**Finding the biaxial strain in the (001) plane at which NaLaRu2O6 (Amm2) has a given volume per atom**

The task is to find the biaxial strain in the (001) plane at which NaLaRu2O6 (Amm2) has a volume per atom of 12.201 Å³. A deviation of 0.020 Å³ is allowed. Each run is a calculation with PBE, done in VASP. Calculations are available only at 0, +1, +2 and +3 %.

The first run is at 0 %. It gives 11.955 Å³. We have a value that is too low. It is known that stretching a crystal usually gives it more volume. This points to +1 % as the next setting. That run gives 12.076 Å³.

A linear estimate from the last two runs gives about +2.0 %. The nearest available setting is +2 %. There we get 12.196 Å³. That is within the tolerance, and no further run is needed.